### Selection of a crystal with a target band gap from crystals of three elements

Among 16 crystals of three elements, the one with a band gap of 1.245 eV, within 0.200 eV, was sought. The band gap was calculated for one candidate at a time with HSEsol in the unnamed plane-wave code. The crystal structures had previously been relaxed with LDA.

For all candidates, the mean atomic mass is known in advance, as listed below.

| candidate | structure | mean atomic mass (u) |
|---|---|---|
| InB3Sb4 | R3m | 79.29 |
| Na3InSe2 | Pmmm | 56.96 |
| MgCo2O4 | Cmcm | 29.45 |
| Sc2Te2Se | I-4m2 | 84.82 |
| ZrGeO4 | I-4m2 | 37.98 |
| Ga3InSb4 | R3m | 101.38 |
| Ga2BSb3 | Cc | 85.92 |
| Sc2SeS2 | I-4m2 | 46.60 |
| Sc2SeO2 | I-4m2 | 40.18 |
| Al3InSb4 | R3m | 85.35 |
| Sc3Ga2N5 | R-3m | 34.43 |
| GaAlAs2 | P-4m2 | 61.64 |
| GaAlAs2 | Cm | 61.64 |
| Be5CdO6 | Cm | 21.12 |
| BaFeO3 | cubic perovskite | 48.23 |
| MgSiO3 | R-3 | 20.08 |

The selection was guided by earlier results for crystals of three elements, in which a higher mean atomic mass is mostly accompanied by a smaller band gap. The search was begun with Be5CdO6, for which 4.103 eV was obtained. A crystal with a higher mean atomic mass was needed after this high value, and Na3InSe2, at 56.96 u, was calculated, giving 0.000 eV. A straight line through the last two results indicates a mean atomic mass near 46.08 u. Among those left, Sc2SeS2 (46.60 u) is nearest and gave 1.195 eV. The calculation for Sc2SeS2 gave 1.195 eV, which satisfies the target of 1.245 eV, after three runs in total.